A target density of states near the Fermi level among crystals of space group C2/m that contain copper

Using LDA in FLEUR MaX-R8.1, we calculate the density of states near the Fermi level of 8 crystals of space group C2/m that contain copper one at a time until one lies within 0.02 states/eV per atom of 0.82 states/eV per atom. Structure relaxation was done separately, with PBEsol, before these runs. The mean atomic mass of every candidate is already known and is listed below.

```
candidate  mean atomic mass (u)
CoCuAu2                   129.1
Ni2Cu2Ru                   69.1
CoNiCu                     60.4
Al3Cu                      36.1
CoCu5                      62.8
Ni3Cu4                     61.5
Cu2AgIr                   106.8
V2Co3Cu3                   58.7
```

For crystals of space group C2/m that contain copper, earlier results link a higher mean atomic mass to a higher density of states near the Fermi level in most cases. The choice of candidates follows this rule.

We start with CoCu5 and obtain a density of states near the Fermi level of 0.89 states/eV per atom. The value is too high. V2Co3Cu3, with a lower mean atomic mass of 58.7 u, comes next and gives 0.64 states/eV per atom. The value is too low. Ni3Cu4, with a higher mean atomic mass of 61.5 u, comes next and gives 0.81 states/eV per atom. The search ends with this crystal, which meets the target after three runs.